**A prescribed minimum direct gap for AlB2N3 (Fmm2) and the pressure required to reach it**

The aim is to find the pressure that brings the minimum direct gap of AlB2N3 (Fmm2) to 3.600 eV, within 0.005 eV. This is done by a sequence of calculations with rVV10 in Quantum ESPRESSO. The settings open to calculation are restricted to 0, 1, 2 and 3 GPa.

The starting point is 0 GPa, for which 3.635 eV is found.

The first run was made at the outermost setting available, and the value it gave lies above the target. Only settings on one side therefore remain, and the next run is made at 2 GPa, which gives 3.565 eV.

A straight line through the last two runs reaches the target at about 1.0 GPa. The nearest available setting is 1 GPa, which gives 3.599 eV.

This is within the tolerance, and the search ends.